## Searching crystals of space group Cm for a wanted bulk modulus

Out of 13 crystals of space group Cm, which one has a bulk modulus of 69.57 GPa (within 5.00 GPa)? To find out, we calculated the bulk modulus for the candidates one after the other, using PET-OMAD-S+D3(BJ) in UPET.

For each candidate, the formation energy is known from previous calculations:

<table>
<tr><th>candidate</th><th>formation energy (eV/atom)</th></tr>
<tr><td>AlGa3InN5</td><td>−0.4268</td></tr>
<tr><td>ScAlIn2N4</td><td>−0.8292</td></tr>
<tr><td>AlGaInSb3</td><td>−0.0231</td></tr>
<tr><td>W3MoSe2S6</td><td>−0.9329</td></tr>
<tr><td>ScAl4GaIn2N8</td><td>−1.0220</td></tr>
<tr><td>GaIn4Sb2As3</td><td>−0.0732</td></tr>
<tr><td>ScGa2In3As6</td><td>−0.2436</td></tr>
<tr><td>Al5GaAs2P4</td><td>−0.4326</td></tr>
<tr><td>Ga4In2AsP5</td><td>−0.2529</td></tr>
<tr><td>AlGaInP3</td><td>−0.3285</td></tr>
<tr><td>Al2GaIn3Sb6</td><td>−0.0003</td></tr>
<tr><td>ZnCd3HgTe5</td><td>−0.2289</td></tr>
<tr><td>AlGaInN3</td><td>−0.7391</td></tr>
</table>

To pick candidates, we used a trend from earlier results for crystals of space group Cm. There, a higher formation energy mostly comes with a lower bulk modulus.

For ZnCd3HgTe5, our first candidate, we get a bulk modulus of 46.66 GPa.

The value is below the target, so we picked AlGaInP3, which has a lower formation energy (−0.3285 eV/atom). Its result is 79.77 GPa.

A linear estimate based on the last two results gives a formation energy of about −0.2978 eV/atom. Of the remaining crystals, Ga4In2AsP5 is closest at −0.2529 eV/atom, and its result is 75.81 GPa.

The result is too high. ScGa2In3As6, with a formation energy of −0.2436 eV/atom, is a candidate with a higher formation energy, and it gives 59.90 GPa.

We made four runs in total and did not find the crystal we were after. From what we have seen so far, and following the rule that guided the search, its formation energy should be somewhere between −0.2529 eV/atom and −0.2436 eV/atom. Unfortunately, no candidate we have not tried yet lies between those two values. The best we managed was 75.81 GPa, for Ga4In2AsP5.